The question here is which biaxial strain in the (001) plane brings the mean nearest-neighbour distance of NbVP2 (Imm2) to 2.4185 Å, within 0.0020 Å. I ran PBE in CP2K to find it. The available runs cover -4.5, -3, -1.5 and 0 % and nothing in between.

Starting at 0 %, I obtain 2.4501 Å.

With the value too high, I used what is known from physics: stretching a crystal usually moves its atoms apart. That pointed me to -1.5 %, and the run gave 2.4341 Å.

The linear estimate from the last two points is -3.0 %. I take -3 % as the nearest available setting. It gives 2.4194 Å.

This result meets the target within the tolerance, and three runs were enough.